Our goal here: a minimum direct gap of 1.467 eV for AlSb (zinc blende), within 0.010 eV, by choosing the right biaxial strain in the (110) plane. All runs are done with AM05 in Quantum ESPRESSO. Calculations are limited to this set: -1.5, -0.75, 0, +0.75 and +1.5 %.

The first setting is −0.75 %, which gives 1.494 eV. We are above the target and do not yet know which way to go, so we also run at −1.5 %. That gives 1.507 eV. A linear estimate from the last two runs points to about +0.81 %. We take +0.75 %, the closest available setting, and get 1.320 eV. The runs at −0.75 % and +0.75 % bracket the target. We go to 0 %, between them, and get 1.462 eV. That falls within the tolerance, so the search is finished.